Tuning the mean nearest-neighbour distance of W2TeO9 (Cmmm) by strain along [001] under uniaxial stress

The aim is to find the strain along [001] under uniaxial stress that brings the mean nearest-neighbour distance of W2TeO9 (Cmmm) to 1.882 Å, within 0.002 Å. Each run is a PBEsol calculation in VASP 6.6.1. For reference, the available settings are -3.6, -2.4, -1.2 and 0 %, and no others.

The first run, at 0 %, gives 1.903 Å. The current value is too high. From physics, stretching a crystal usually moves its atoms apart, so the search steps to -1.2 %. This gives 1.893 Å.

The last two points define a straight line that meets the target at about -2.5 %. At -2.4 %, the closest available setting, the value is 1.882 Å. The result meets the target within the tolerance, which ends the search after three runs.